For ScBiO3 (P4mm), the pressure is sought at which the mean nearest-neighbour distance comes to 2.035 Å, with a tolerance of 0.002 Å. Each run is a PBEsol calculation in VASP. Calculations are available only at 0, 4, 8, 12 and 16 GPa.

Beginning at 12 GPa, the calculation returns 2.029 Å. It is known that pressure usually brings the atoms closer together. Given a result that is too low, the search continued with 8 GPa, which gave 2.036 Å. With this result inside the tolerance, the search is complete. An interpolation between the calculated points puts exactly 2.035 Å at about 8.57 GPa.